Among 12 phosphorus-doped crystals that contain nitrogen, a crystal with a gap between filled and empty levels of 4.28 eV, within 0.10 eV, is sought. Each candidate is calculated in turn with PBE using VASP. The table lists the distance to the site's neighbours of the candidates, as obtained in earlier calculations.

| candidate | crystal structure | defect | mean distance to neighbours (Å) |
|---|---|---|---|
| YN | rock salt | P-doped, cell of 32 atoms | 2.6153 |
| Ga2AsN | P3m1 | P-doped, cell of 32 atoms | 2.3123 |
| AlN | wurtzite | P-doped, cell of 36 atoms | 2.2115 |
| Ta3Al3N8 | R-3m | P-doped, cell of 28 atoms | 2.3150 |
| InN | wurtzite | P-doped, cell of 36 atoms | 2.4609 |
| Na2LiC3N3O3 | Cm | P-doped, cell of 36 atoms | 1.6045 |
| BN | wurtzite | P-doped, cell of 36 atoms | 1.7927 |
| GaInN2 | P3m1 | P-doped, cell of 36 atoms | 2.3518 |
| TaNO | P2_1/c | P-doped, cell of 24 atoms | 2.4475 |
| Al4AsN3 | P-43m | P-doped, cell of 32 atoms | 2.3878 |
| GaAlN2 | R3m | P-doped, cell of 28 atoms | 2.2228 |
| Al2Ga3InN6 | Cm | P-doped, cell of 24 atoms | 2.2840 |

The choice of candidates follows a trend seen in earlier results for phosphorus-doped crystals that contain nitrogen, where a larger distance to the site's neighbours mostly goes with a smaller gap between filled and empty levels.

The calculation for P-doped InN, chosen first, gives a gap between filled and empty levels of 0.00 eV.

The value lies below the target, so P-doped BN, whose distance to the site's neighbours is smaller at 1.7927 Å, is calculated next. It gives 4.23 eV.

This matches the target within the tolerance, so this crystal is the one sought.